### Searching crystals that contain cadmium for a given formation energy

Among 9 crystals that contain cadmium, we look for one with a formation energy of −0.7593 eV/atom, within 0.0200 eV/atom, calculating each candidate separately with PET-MAD-S 1.6 in UPET 0.3.1. Earlier calculations give the mean nearest-neighbour distance for every candidate, as shown in the table.

| candidate | structure | mean nearest-neighbour distance (Å) |
|---|---|---|
| CdSe | zinc blende | 2.66 |
| ZnCd3Se4 | Cmmm | 2.66 |
| CdPb2S3 | Immm | 2.80 |
| MgZnCd2S4 | P3m1 | 2.43 |
| Mg2ZnCd4Se7 | R3m | 2.58 |
| ZnCdSn3Se5 | Cm | 2.71 |
| ThCd3 | P6_3/mmc | 3.15 |
| KCdF3 | cubic perovskite | 2.37 |
| MgCd4Se5 | I-4m2 | 2.63 |

Earlier results for crystals that contain cadmium show that those with a larger mean nearest-neighbour distance mostly have a higher formation energy. This guides the choice of candidates. First in line is Mg2ZnCd4Se7, with a calculated value of −0.9705 eV/atom. Too low. A larger mean nearest-neighbour distance should help, so CdSe (2.66 Å) comes next and yields −0.7641 eV/atom. The result is close enough to −0.7593 eV/atom, so this crystal is the one the search was looking for.